We looked for the pressure that brings the lattice parameter b of InAuCl4 (C2/m) to 3.788 Å, with a tolerance of 0.003 Å, using PBE+D3(BJ) in SIESTA. Our choice was restricted to the settings we could actually run, which were 0, 0.5, 1 and 2 GPa.

At 2 GPa, the result is 3.750 Å. So far the value is too low. We know that pressure usually shortens the lattice parameters, so the next step was 1 GPa, which gave 3.777 Å. Following a straight line through the two latest points, the target should be at roughly 0.59 GPa. At 0.5 GPa, the closest setting available, we get 3.789 Å. That lies within the tolerance of the target, so no more runs are needed.